Matching a desired Fermi velocity within a set of crystals of space group R-3m that contain rhodium

Which of 9 crystals of space group R-3m that contain rhodium reaches a Fermi velocity of 3.41 ×10⁵ m/s, within 0.10 ×10⁵ m/s? To answer this, I computed the Fermi velocity of one candidate at a time with PBEsol in VASP 6.6.1.

Table 1 lists the mean nearest-neighbour distance of each candidate, taken from earlier calculations.

\begin{tabular}{lr}
\hline
candidate & mean nearest-neighbour distance (Å) \\
\hline
Co2NiRh & 2.4745 \\
Rh & 2.6650 \\
PdRh & 2.6645 \\
PtRh & 2.7195 \\
NiRh & 2.5591 \\
Co3Rh & 2.4636 \\
CuRh & 2.5926 \\
RhRu3 & 2.6499 \\
RhPb & 2.7816 \\
\hline
\end{tabular}

Within crystals of space group R-3m that contain rhodium, earlier calculations show that the Fermi velocity mostly rises together with the mean nearest-neighbour distance, such that a larger mean nearest-neighbour distance means a higher Fermi velocity. The search followed this trend.

1. The first candidate was PtRh, for which I obtained a Fermi velocity of 4.35 ×10⁵ m/s.
2. That is too high. Moving to a smaller mean nearest-neighbour distance, I calculated PdRh, whose mean nearest-neighbour distance is 2.6645 Å, and found 3.35 ×10⁵ m/s.

This agrees with 3.41 ×10⁵ m/s within the tolerance, so no further candidates needed to be examined.